Among 13 films that contain antimony, the aim is to find one with a surface energy of 2.075 J/m², within 0.030 J/m², by calculating the surface energy with PET-MAD-S 1.6 in UPET 0.3.1 for one candidate after another. The mean nearest-neighbour distance of each candidate is known from earlier calculations and is listed below.

| candidate | crystal structure | film | mean nearest-neighbour distance (Å) |
|---|---|---|---|
| GaIn2SbAs2(010) | Imm2 | 6.4 Å | 2.57 |
| AlGa2Sb2As(100) | Imm2 | 8.5 Å | 2.55 |
| InSb(10-10) | wurtzite | 16.2 Å | 2.81 |
| Sn2Sb2Te4Se(010) | Cm | 9.1 Å | 2.85 |
| InAlSb2(11-20) | R3m | 11.4 Å | 2.69 |
| NiSb2(001) | Pnnm | 7.8 Å | 2.46 |
| Al2GaSb2As(010) | Imm2 | 19.1 Å | 2.53 |
| AlGaSbAs(11-20) | R3m | 4.2 Å | 2.46 |
| Rb2SbBr6(111) | Fm-3m | 18.4 Å | 2.91 |
| Ti4InSbC2(11-20) | P-6m2 | 6.4 Å | 2.25 |
| InAuSb2(11-20) | R3m | 6.8 Å | 2.69 |
| GaInSbP(11-20) | R3m | 4.3 Å | 2.45 |
| GaInBiSb(11-20) | R3m | 6.8 Å | 2.73 |

Since earlier results for films that contain antimony show a larger mean nearest-neighbour distance mostly going with a lower surface energy, the candidates are chosen accordingly.

For NiSb2(001), the first candidate, the result is 1.010 J/m². Since the result is too low, the next candidate has a smaller mean nearest-neighbour distance. This is Ti4InSbC2(11-20), at 2.25 Å, and it gives 2.088 J/m². Since this is within the tolerance of the target value, this crystal is the one that was looked for, found after two runs.